The uniaxial stress of Al2Ga3InP6 (R3) was to be brought to -0.7 GPa, within 0.1 GPa, by choice of the strain along [1-100] under uniaxial stress. The runs used PET-MAD-S 1.6+D3(BJ) in UPET. Runs were possible only at the following settings: -1, -0.5, +0.5 and +1 %.

The search began at +0.5 %, which gave 0.5 GPa. So far the value had been too high. It is known that more stretching needs more tensile stress. On that basis -0.5 % was chosen next, and it gave -0.7 GPa. Target met: -0.7 GPa at -0.5 %, after two runs.